Looking through crystals that contain phosphorus for the right effective hole mass

We have 10 crystals that contain phosphorus and want one whose effective hole mass is 0.11 mₑ, give or take 0.02 mₑ. The effective hole mass is calculated with PBE in VASP, one candidate at a time. Before these calculations, we relaxed all structures with PBEsol. We already have the band gap for all candidates from earlier work, as follows.

| candidate | structure | band gap (eV) |
|---|---|---|
| B6PN5 | P31m | 3.58 |
| AlGaAsP | Pc | 1.21 |
| Sr3P2O8 | R-3m | 5.74 |
| Al6Sb3As2P | Pm | 0.60 |
| Al2Ga2As3P | Cm | 1.07 |
| Al6SbAs2P3 | C2 | 0.98 |
| Al3As2P | Cm | 1.42 |
| In6AsP5 | P3m1 | 0.36 |
| AlIn2SbP2 | Imm2 | 0.36 |
| AlGaAsP | Pm | 1.17 |

For crystals that contain phosphorus, past results suggest that a larger effective hole mass usually comes with a larger band gap. We pick candidates with that in mind.

The search opens with Al2Ga2As3P. Its effective hole mass is 0.19 mₑ.

That is too high, so we moved to a crystal with a smaller band gap: Al6SbAs2P3, at 0.98 eV. It gives 0.29 mₑ.

Contrary to the rule of thumb, Al6SbAs2P3 took us further from the target. Clearly the band gap doesn't decide everything, and the search goes on. To bring the value down to the target, we chose a crystal with a smaller band gap, namely In6AsP5 at 0.36 eV. The result is 0.11 mₑ.

This is the one we were looking for, found after three runs.